## Screening crystals that contain calcium for a chosen elastic constant C12

Which of 11 crystals that contain calcium has an elastic constant C12 of 79.8 GPa, within 2.0 GPa? The search answers this by calculating one candidate at a time with PET-OMAD-S in UPET.

The volume per atom of each candidate is known from earlier calculations. The table lists these values.

| candidate | volume per atom (Å³) |
|---|---|
| CaMg2BiAs (P3m1) | 26.10 |
| CaCd2P2 (P-3m1) | 21.65 |
| CaPt5 (P6/mmm) | 17.79 |
| Ca2Bi (I4/mmm) | 32.01 |
| Ba2CaMoO6 (I4/m) | 14.53 |
| CaAuBi (half-Heusler) | 26.68 |
| Sr2CaBi2 (P-3m1) | 37.45 |
| CaSnO3 (cubic perovskite) | 12.99 |
| CaInGe (P-62m) | 23.94 |
| CaTl2Sn (P4/mmm) | 26.53 |
| CaGaSiH (P3m1) | 16.45 |

Among crystals that contain calcium, a larger volume per atom mostly goes with a lower elastic constant C12. The search uses this to pick candidates.

1. The search starts with Ca2Bi. The result is 15.9 GPa.
2. Too low a value calls for a smaller volume per atom. The next candidate is CaGaSiH, at 16.45 Å³. The result is 43.9 GPa.
3. The result is too low. So the search turns to a smaller volume per atom. The choice is CaSnO3, at 12.99 Å³. Its result is 79.3 GPa.

This value is close enough to the target. No further crystal is checked.